To find which of 9 crystals of space group P3m1 reaches a Debye temperature of 271.93 K within 4.00 K, candidates are calculated in turn with EAM in LAMMPS 22 Jul 2025.

The following table lists the candidates together with their known mean atomic mass.

```
candidate,mean atomic mass (u)
Al3Cu4Ag3,65.9
NiAg,83.3
TiCuAg2,81.8
CoCuAg,76.8
Co5Ni4Pt,72.5
Co5Ag6Au,94.9
Fe2Co5Pd3,72.6
CoCu2Ag,73.5
CoNi2Cu,60.0
```

Previous work on crystals of space group P3m1 indicates that a higher mean atomic mass usually accompanies a lower Debye temperature. This relation helps decide which candidate to try next.

Starting with CoNi2Cu, we obtain 411.88 K.

Since the last result is too high, NiAg is chosen next for its higher mean atomic mass of 83.3 u. The calculation gives 271.78 K.

Its result matches the target of 271.93 K within the tolerance, so the search stops after two runs with this crystal.